## A crystal with the target effective hole mass among crystals that contain nitrogen

The question is which of 15 crystals that contain nitrogen reaches an effective hole mass of 0.39 mₑ within 0.03 mₑ. Each candidate gets its own r2SCAN calculation in the unnamed plane-wave code.

I list the band gap of each candidate here, as known from earlier calculations.

```
candidate  structure  band gap (eV)
HfTiPb2N4     Pmc2_1            2.3
MgCN2           R-3m            4.3
ZrSi4GeN8         Pm            3.0
Y2Sc3N5         Immm            0.4
Al2Ga4P5N         C2            1.3
Sc7AlN8         Fmm2            1.0
AlIn4BN6        P3m1            0.4
Y2Sc3AlN6         C2            0.9
YSc3GaN5         R3m            0.7
ScIn2BN4        P3m1            0.9
Ca3MgC4N8       R-3m            4.0
Al2GaB3N6       P3m1            4.2
BeSiN2        Pna2_1            5.8
AlIn3N4         P3m1            0.6
Y3Ga2InN6         Cm            1.7
```

Among crystals that contain nitrogen, a larger band gap has mostly gone with a larger effective hole mass in earlier results, so I let that guide which candidate to try.

1. My first calculation is for MgCN2. The result is 1.17 mₑ.
2. To bring the value down I go to a smaller band gap: Y2Sc3N5 at 0.4 eV gives 0.37 mₑ.

So this is the one, found after two runs.